# Screening crystals of space group P-3m1 for a set transverse speed of sound

Which of 10 crystals of space group P-3m1 has a transverse speed of sound of 2.5 km/s, within 0.1 km/s? We calculate the transverse speed of sound with PBEsol in VASP, one candidate at a time.

From earlier calculations, we already know the mean nearest-neighbour distance of each candidate. The table below lists these values.

```
candidate  mean nearest-neighbour distance (Å)
HfNbC2                                    2.29
PdPtSe2                                   2.62
Ca2MgS3                                   2.72
Ba2MgS3                                   2.93
Y3Mg2In                                   3.18
HfTi2N3                                   2.14
ScAlCu2O4                                 1.88
Sr2MgS3                                   2.82
Sc5AlN6                                   2.20
YbYAl2O6                                  1.93
```

We can use what earlier results tell us about crystals of space group P-3m1. In these, the ones with a larger mean nearest-neighbour distance mostly have a lower transverse speed of sound, and this steers the search. The search opens with HfTi2N3, whose calculated transverse speed of sound is 4.6 km/s. We are too high, which points to a crystal with a larger mean nearest-neighbour distance. With 2.72 Å, Ca2MgS3 fits, and it gives 4.0 km/s. Too high. The next candidate should have a larger mean nearest-neighbour distance, so we pick Y3Mg2In, with 3.18 Å, and get 2.5 km/s. That does it: Y3Mg2In gives 2.5 km/s, close enough to 2.5 km/s, and we needed three runs.